# Strain along [0001] under uniaxial stress needed for a chosen minimum direct gap in AlIn2N3 (P3m1)

Question: at which strain along [0001] under uniaxial stress does the minimum direct gap of AlIn2N3 (P3m1) come to 0.308 eV, within 0.005 eV? I answer it with PBEsol calculations in GPAW. Only 0, +0.5, +1 and +1.5 % can be computed, so I stay with those.

The first run, at 0 %, gives 0.342 eV.

Since the first run sat at an extreme setting and gave too high a value, only one direction is left to search. The next run used +0.5 %. It gave 0.308 eV.

This is close enough to 0.308 eV. The search ends after two runs.